Searching films that contain tin for a given work function

Let's find a crystal among 9 films that contain tin whose work function is 4.03 eV, within 0.02 eV. We run GPAW with PBE on one candidate at a time. From earlier calculations, we already know the mean nearest-neighbour distance of each candidate:

| candidate | crystal structure | film | mean nearest-neighbour distance (Å) |
|---|---|---|---|
| Ga2SnPb(100) | – | 11 Å, Pb at the surface | 3.05 |
| Li2MgAu2Sn(10-10) | – | 8 Å, Mg at the surface | 2.79 |
| CuPtSn2(010) | Pnnm | 3.6 Å | 2.65 |
| ZnSnN2(11-20) | P-6m2 | 3.7 Å | 2.04 |
| ZrSn2(010) | Fddd | 7.3 Å | 2.97 |
| MnNi2Sn(110) | Heusler | 6.4 Å | 2.55 |
| Li5Sn2(0001) | R-3m | 19.8 Å | 2.83 |
| LiAuSn(10-10) | – | 8 Å, Sn at the surface | 2.83 |
| MnGeSn(100) | P4/nmm | 6.5 Å | 2.57 |

Among films that contain tin, earlier results show that a larger mean nearest-neighbour distance mostly comes with a smaller work function. This guides which candidate we try next. First up is LiAuSn(10-10), with a work function of 4.53 eV. The result exceeds the target. The next choice, Ga2SnPb(100), has a larger mean nearest-neighbour distance of 3.05 Å and gives 3.91 eV. If we draw a straight line through the last two points, the target sits near a mean nearest-neighbour distance of 3.01 Å. The nearest remaining candidate is ZrSn2(010), at 2.97 Å, which gives 4.32 eV. After three runs, the picture is this. Based on our results and the rule behind the search, the wanted crystal should have a mean nearest-neighbour distance between 2.97 Å and 3.05 Å. When we check the untried candidates, not one of them has a mean nearest-neighbour distance in that interval. So we close the search without finding it. For reference, the closest value we saw was Ga2SnPb(100)'s, 3.91 eV.